Which of 10 crystals of space group F-43m that contain iridium has a bulk modulus of 179 GPa, within 5 GPa? Candidates are calculated one at a time with PET-OMAD-S in UPET.

The table below collects the mean nearest-neighbour distance of each candidate, known from previous calculations.

| candidate | mean nearest-neighbour distance (Å) |
|---|---|
| HfAlIrRu | 2.6937 |
| HfTlIrRu | 2.7925 |
| Li2ZnIr | 2.5596 |
| TiAlAgIr | 2.6860 |
| TiAlCuIr | 2.6134 |
| Li2CdIr | 2.6933 |
| Li2GaIr | 2.5619 |
| CaZrIr4 | 2.7622 |
| HfInIrRu | 2.7704 |
| TiAlIrRu | 2.6136 |

Among crystals of space group F-43m that contain iridium, a larger mean nearest-neighbour distance has mostly gone with a higher bulk modulus in earlier results, so the choice is made with that in mind.

For Li2ZnIr, the first candidate, the calculated bulk modulus is 97 GPa. With the value too low, TiAlAgIr comes next for its larger mean nearest-neighbour distance of 2.6860 Å, and it gives 176 GPa. This is the crystal we were looking for, so the search stops here.